Here 11 crystals that contain tin are searched for a band gap of 2.478 eV, within 0.100 eV, with one candidate at a time calculated by PBE in SIESTA. Before these calculations, the structures were relaxed with another method, PBEsol.

Already known for each candidate is the mean atomic mass, given in the following table.

| candidate | structure | mean atomic mass (u) |
|---|---|---|
| HfGeSn2O8 | Pmmm | 51.38 |
| BaSnO3 | cubic perovskite | 60.81 |
| KLaSn2O6 | I-42m | 51.14 |
| CoCu3Sn4 | P-3m1 | 90.55 |
| CuPtSn2 | P-3m1 | 124.01 |
| Sn3N4 | P6_3/m | 58.88 |
| Sr3ZrSn2O9 | Cmmm | 49.03 |
| SnSe | rock salt | 98.84 |
| SrCaHfSnO6 | I-4 | 52.09 |
| Ba2TiSnO6 | P4/mmm | 53.72 |
| La3Sn7 | Cmmm | 124.77 |

Since earlier results for crystals that contain tin show a higher mean atomic mass mostly going with a smaller band gap, the candidates are chosen accordingly.

Calculated first, Sn3N4 gives 0.166 eV. Next, because the value is too low, comes KLaSn2O6, whose mean atomic mass of 51.14 u is lower. Its result is 1.563 eV. Since the result is too low, the next candidate has a lower mean atomic mass. This is Sr3ZrSn2O9, at 49.03 u, and it gives 2.489 eV. Since this is within the tolerance of the target value, this crystal is the one that was looked for, found after three runs.